Crystals that contain platinum: a search on longitudinal speed of sound

We look for a crystal among 9 crystals that contain platinum with a longitudinal speed of sound of 5.010 km/s. A deviation of up to 0.050 km/s is accepted. Each candidate is calculated separately with UPET at the PET-OMat-S level.

Known values of mean atomic mass for the candidates:

| candidate | structure | mean atomic mass (u) |
|---|---|---|
| TiAgPt2 | P-6m2 | 136.5 |
| Co2Ni9Pt | P-3m1 | 70.1 |
| Fe2CoPt | Pmm2 | 91.4 |
| GaPt2 | P-62m | 153.3 |
| Ti4PdPt3Ge4 | P-43m | 97.8 |
| MnFe2Ni8Pt | P4mm | 69.3 |
| Co3Pd2Pt2 | I4/mmm | 111.4 |
| Fe4Pt | I4/mmm | 83.7 |
| AgPt | NiAs type | 151.5 |

The choice is guided by earlier results for crystals that contain platinum. They show that a higher mean atomic mass mostly comes with a lower longitudinal speed of sound. The search begins with GaPt2, which gives 3.801 km/s. Since the value is too low, we look for a lower mean atomic mass. Fe2CoPt has 91.4 u. It gives 4.377 km/s. The result is below the target. The next candidate should have a lower mean atomic mass. We take MnFe2Ni8Pt, whose mean atomic mass is 69.3 u, and get 5.026 km/s. This crystal meets the target of 5.010 km/s within the tolerance. We stop here, after three runs.